**Finding the pressure that gives Ge9Sn (Imm2) a wanted volume per atom**

Question: what pressure gives Ge9Sn (Imm2) a volume per atom of 23.15 Å³, within 0.10 Å³? Runs at several settings with PET-OMAD-S in UPET answer it. Possible runs are restricted to the settings 0, 2, 4 and 6 GPa.

A first calculation at 0 GPa gives 23.89 Å³.

So far the result is too high. From physics we know that pressure lowers the volume per atom. Following that, the next run is at 2 GPa, which gives 23.14 Å³.

That is close enough to the target 23.15 Å³, and the search ends after two runs.